# Choosing the biaxial strain in the (100) plane for a set density in Al2Ni (C2/m)

This search looks for the biaxial strain in the (100) plane that gives Al2Ni (C2/m) a density of 4.632 g/cm³ ± 0.010 g/cm³. The runs are made with PET-MAD-S 1.6 in UPET 0.3.1. Results can be obtained at -1.5, -0.75, 0, +0.75 and +1.5 % only.

The first run, at 0 %, gives 4.686 g/cm³. So far the value is too high. It is known that stretching a crystal usually lowers its density. This points to +1.5 % as the next setting. The result is 4.589 g/cm³. By a straight line through the last two results, the target lies at about +0.84 %. The nearest setting available is +0.75 %. There the result is 4.637 g/cm³. This matches the target of 4.632 g/cm³ within the tolerance. The search stops here.